# Search among crystals of space group Cm that contain nitrogen for a chosen shear modulus

Among 10 crystals of space group Cm that contain nitrogen, which has a shear modulus of 134.97 GPa, within 5.00 GPa? To find out, we calculated the shear modulus of one candidate at a time with PET-MAD-S 1.6 in UPET.

Earlier calculations give the formation energy of every candidate. These values are collected in the table below.

```
candidate      formation energy (eV/atom)
Hf2Ti2CN3                         -1.7691
Al2GaIn3As3N3                     -0.3490
Al2Ga2P3N                         -0.6318
YSc3Al2N6                         -1.7705
TiTaCN                            -1.2739
Nb2V2N5                           -1.1821
AlGa4P4N                          -0.5169
Al3GaIn2N6                        -0.9141
Al2In4As3N3                       -0.3754
HfTiCN                            -1.5561
```

For crystals of space group Cm that contain nitrogen, earlier results indicate that the shear modulus is mostly lower where the formation energy is higher. The choice of candidates follows this trend. A first calculation for TiTaCN gives 160.64 GPa. Since the result is too high, we moved to a higher formation energy and calculated Al3GaIn2N6 (-0.9141 eV/atom), obtaining 97.39 GPa. From the last two results, a straight line suggests a formation energy of about -1.1279 eV/atom. The nearest candidate still available is Nb2V2N5, with -1.1821 eV/atom, and its result is 135.01 GPa. With this result, the crystal is identified after three runs.